The question here is which of 11 crystals that contain molybdenum has a formation energy of −0.552 eV/atom, within 0.060 eV/atom, with the formation energy calculated for one candidate at a time at the PBEsol level in VASP 6.6.1.

The mean atomic mass of every candidate is already known and is listed in the following table.

| candidate | structure | mean atomic mass (u) |
|---|---|---|
| NbMoSi4 | Cmme | 50.2 |
| W5Mo3 | R32 | 150.9 |
| MoTeO6 | P6/mmm | 39.9 |
| Ru4Mo3 | R-3m | 98.9 |
| Ti3MoSi8 | C222 | 38.7 |
| ZrHfMo2Si4 | Pmm2 | 71.7 |
| W3MoO12 | Pmmm | 52.5 |
| TiPt4Mo | F-43m | 154.0 |
| AlOs2Mo | Heusler | 125.8 |
| W2MoSi6 | C2/m | 70.2 |
| Hf2TaMoSi4 | Pmm2 | 93.3 |

Earlier results for crystals that contain molybdenum point to a common trend: where the mean atomic mass is higher, the formation energy is mostly higher as well. This relation guided the choice of candidates.

The first candidate is Ti3MoSi8, whose formation energy comes out as −0.648 eV/atom. The value lies below the target, which points to a candidate whose mean atomic mass is higher. For MoTeO6, with 39.9 u, the result is −1.422 eV/atom. With MoTeO6 the search moves away from the target, which indicates that the mean atomic mass alone does not decide the outcome. As the result falls short of the target, the search turns to a crystal with a higher mean atomic mass, namely Hf2TaMoSi4 (93.3 u), and obtains −0.387 eV/atom. On a linear estimate from the two latest results, the target corresponds to a mean atomic mass of roughly 84.8 u, so ZrHfMo2Si4 (71.7 u), the closest of those left, is calculated next and yields −0.391 eV/atom. As the result exceeds the target, the search turns to a crystal with a lower mean atomic mass, namely W2MoSi6 (70.2 u), and obtains −0.501 eV/atom. The crystal thus satisfies the requirement, and the search concluded after five runs.